Setting the mean nearest-neighbour distance of W2MoS6 (single layer) by varying the strain along a shortest lattice vector under uniaxial stress

Our question concerns W2MoS6 (single layer): which strain along a shortest lattice vector under uniaxial stress yields a mean nearest-neighbour distance of 2.4119 Å within 0.0007 Å? We proceed by running PET-OMat-S calculations in UPET. Since calculations could be done at 0, +1.2, +2.4 and +4.8 % only, the question must be answered among these values.

The search opens with a run at 0 %, which gives 2.4160 Å.

Too high at the outermost setting: the remaining candidates all lie on one side. Moving to +2.4 %, we obtain 2.4095 Å.

Drawing a straight line through the last two results, we expect the target near +1.5 %. We therefore run at +1.2 %, the closest available setting, and obtain 2.4132 Å.

The results for the adjacent settings +1.2 % and +2.4 % straddle 2.4119 Å, and neither is close enough. Of the two, +1.2 % is nearer, giving 2.4132 Å. Drawing a straight line between the two results, one would expect to reach the target at about +1.6 %.

All of the calculations mentioned so far appear below, listed in the order in which they were run.

| strain (%) | mean nearest-neighbour distance (Å) |
|---|---|
| 0 | 2.4160 |
| 2.4 | 2.4095 |
| 1.2 | 2.4132 |